Which of 12 crystals of space group P-6m2 reaches a transverse speed of sound of 2.0 km/s, within 0.1 km/s, is settled by calculation. With PET-OMat-S in UPET, the candidates are treated one at a time.

The following table gives, for each candidate, the mean nearest-neighbour distance obtained in earlier calculations.

| candidate | mean nearest-neighbour distance (Å) |
|---|---|
| MnFe2Co | 2.41 |
| Al9CdFeMo | 2.61 |
| TaNi6Si3Ge3 | 2.43 |
| Cu2SnSb | 2.63 |
| Nb4BP2N | 2.34 |
| FeNi2 | 2.49 |
| Nb3MoN4 | 2.22 |
| KHgCO3F | 1.81 |
| CuAuSn2 | 2.68 |
| MgNi4Ge | 2.40 |
| Fe3GePb2 | 2.56 |
| Ta4Cr3WN8 | 2.13 |

Among crystals of space group P-6m2, a larger mean nearest-neighbour distance has mostly gone together with a lower transverse speed of sound in earlier results, and the search makes use of this. First we calculate MgNi4Ge, which gives 2.3 km/s. Too high. Following the rule of thumb, we choose FeNi2, whose mean nearest-neighbour distance of 2.49 Å is larger, and find 3.0 km/s. Contrary to the rule of thumb, FeNi2 lies further from the target. Evidently the mean nearest-neighbour distance is not the whole story, and we continue. Since the value is too high, the next candidate is CuAuSn2, with a larger mean nearest-neighbour distance of 2.68 Å. Its result is 1.6 km/s. A linear estimate from the last two results places the target near a mean nearest-neighbour distance of 2.63 Å. The closest candidate left is Cu2SnSb, with 2.63 Å. It yields 1.8 km/s. To bring the value up, we move to a smaller mean nearest-neighbour distance and take Fe3GePb2, at 2.56 Å. The calculation gives 1.9 km/s. The result meets the target of 2.0 km/s within the tolerance, and this crystal is the one sought.